The task is to find, among 11 crystals that contain aluminium, a crystal whose elastic constant C33 is 295.45 GPa. A deviation of 10.00 GPa is allowed. The calculations use PBE in VASP, one crystal after another.

Start with what is known. Earlier calculations give the following formation energies for the candidates.

```
candidate   structure  formation energy (eV/atom)
Al3AsN2          P3m1                       -0.71
Al5GaN6          P31m                       -1.25
MgAl             R-3m                        0.03
ScAl2InN4       P-42m                       -1.00
Al4Sb3As         P3m1                       -0.21
Al3PN2           P3m1                       -0.84
AlGaAg2Te4        I-4                       -0.32
ScAlGa2N4        P3m1                       -0.94
Sc4AlN5          R-3m                       -1.73
AlCuNCl          P3m1                       -0.75
Sc2AlBiO6          R3                       -2.72
```

Earlier results for crystals that contain aluminium show that those with a higher formation energy mostly have a lower elastic constant C33. We use this to choose the next candidate.

The first candidate is Al5GaN6. Its elastic constant C33 comes out as 362.76 GPa.

The value exceeds the target. Next is Al3PN2, with a higher formation energy, namely -0.84 eV/atom. The calculation gives 305.03 GPa.

This is the crystal sought. We found it after two runs.